# Search over strain along [111] under uniaxial stress for a chosen band gap of Sr2ZrTiO6 (Fm-3m)

The question is at which strain along [111] under uniaxial stress the band gap of Sr2ZrTiO6 (Fm-3m) reaches 2.41 eV, within 0.01 eV. This is answered by calculations with PBEsol in Quantum ESPRESSO. Only a fixed set of settings can be used for the runs, namely 0, +1, +2 and +3 %.

The initial run was done at 0 % and yields 2.45 eV. +1 % was taken next, giving 2.41 eV. This follows because the first run, made at an extreme setting, was too high, so only settings on one side were left. The result is close enough to the target of 2.41 eV, and two runs were needed in total.